This record addresses the following question: which of 12 crystals that contain silicon has an effective hole mass of 0.24 mₑ, within 0.04 mₑ? The effective hole mass is calculated for one candidate at a time with GLLB-SC in GPAW. The crystal structures were relaxed beforehand with PBE.

Values of band gap from earlier calculations are available for all candidates and are shown here.

| candidate | band gap (eV) |
|---|---|
| Si4SnC5 (P3m1) | 1.66 |
| Si6Ge5Sn (Cm) | 0.53 |
| Si4SnC5 (Cm) | 2.06 |
| Si2GeC3 (P6_3mc) | 3.22 |
| SiGe (zinc blende) | 1.03 |
| Zr3SiGe2N8 (C2) | 3.25 |
| Si5SnC6 (P31m) | 4.05 |
| Si9Ge (I-4) | 1.06 |
| Ti3Pt3SiGe2 (I-4m2) | 1.44 |
| Mg2SiSnP4 (I-4) | 2.76 |
| SiGeSn2C4 (P3m1) | 2.21 |
| SiO2 (rutile) | 8.23 |

For crystals that contain silicon, earlier results indicate that band gap and effective hole mass mostly rise together. Candidates with a larger band gap are therefore expected to have a larger effective hole mass.

Calculated first, Ti3Pt3SiGe2 has an effective hole mass of 0.65 mₑ.

The value is above the target. Next comes a crystal with a smaller band gap: Si6Ge5Sn, at 0.53 eV. Its result is 0.13 mₑ.

The straight line through the two most recent results reaches the target at a band gap of about 0.72 eV. SiGe, whose band gap of 1.03 eV is nearest, yields 0.15 mₑ.

Too low, so the search moves to a larger band gap. Si9Ge, with 1.06 eV, gives 0.23 mₑ.

With this result the target of 0.24 mₑ is met within the tolerance, and this crystal is therefore the answer.